The density of MgO (rock salt) depends on the biaxial strain in the (111) plane. Runs with r2SCAN in the unnamed plane-wave code are used to find where it comes to 3.51 g/cm³, within 0.01 g/cm³. Runs can only be done at -1.5, 0, +1.5 and +3 %. Nothing in between is available.

We start at 0 % and obtain 3.60 g/cm³.

We know that stretching a crystal usually lowers its density. With the value so far too high, the next setting to try is +3 %. It gives 3.43 g/cm³.

From a linear estimate through the last two points, the target lies near +1.6 %. The closest available setting, +1.5 %, yields 3.51 g/cm³.

This lies within the tolerance, and the search ends.